Target: a lattice parameter a of 4.774 Å for Ti2FeRuO6 (R3), within 0.002 Å. Setting varied: pressure. Each run is calculated with PET-OMAD-S in UPET. Runs are available only at the following settings: 0, 1.5, 3 and 4.5 GPa.

A first calculation at 0 GPa gives 4.799 Å. 1.5 GPa is chosen next because the value is too high and pressure usually shortens the lattice parameters. The calculation returns 4.786 Å. From the last two runs, a linear estimate places the target at about 2.9 GPa. At 3 GPa, the nearest setting available, the result is 4.773 Å. That lies within the tolerance, which ends the search.